The task is to find the strain along [11-20] under uniaxial stress giving InP (wurtzite) a band gap of 0.397 eV, to within 0.005 eV. Runs are done with LDA in Elk 10.4.9. Structures come from an earlier relaxation with HSE06. The available settings are limited to -2.4, -1.6, -0.8 and 0 %.

Starting at 0 % gives 0.430 eV. Result of the first run: too high, at the end of the range of settings. The search therefore continues on the one remaining side, with -1.6 %, which gives 0.382 eV.

By a straight line through the last two points, the target lies near -1.10 %. At -0.8 %, the closest available, the result is 0.408 eV. No setting meets the target. -1.6 % and -0.8 % are neighbours and bracket 0.397 eV, yet both miss the tolerance. Closest: -0.8 %, at 0.408 eV. Linear interpolation places the target near -1.14 %.